Search for a specified phonon-limited resistivity at 300 K in crystals with the hcp structure

The aim is to find, among 10 crystals with the hcp structure, one whose phonon-limited resistivity at 300 K equals 8 μΩ cm within 1 μΩ cm. Candidates are calculated one at a time with PBEsol, using the unnamed code. Earlier calculations give the Drude plasma energy for every candidate, as listed in the following table.

```
candidate  Drude plasma energy (eV)
Cu                              8.8
Ru                              8.9
Li                              6.5
Al                             12.8
Lu                              4.4
Tc                              8.3
Rh                              8.5
Hf                              4.2
Na                              6.0
Ir                              9.4
```

Earlier results for crystals with the hcp structure link a higher Drude plasma energy to a lower phonon-limited resistivity at 300 K in most cases, and the candidates are chosen accordingly.

Tc is calculated first and gives a phonon-limited resistivity at 300 K of 14 μΩ cm.

Being above the target, the result calls for a higher Drude plasma energy. The next candidate, Ru at 8.9 eV, gives 6 μΩ cm.

A straight line through the two most recent results meets the target at a Drude plasma energy near 8.8 eV. The nearest remaining candidate, Cu with 8.8 eV, gives 2 μΩ cm.

Against the rule of thumb, Cu leads away from the target, indicating that the Drude plasma energy alone does not decide the result. We continue the search. Being below the target, the result calls for a lower Drude plasma energy. The next candidate, Rh at 8.5 eV, gives 8 μΩ cm.

It is the crystal that was looked for, and the search ends here.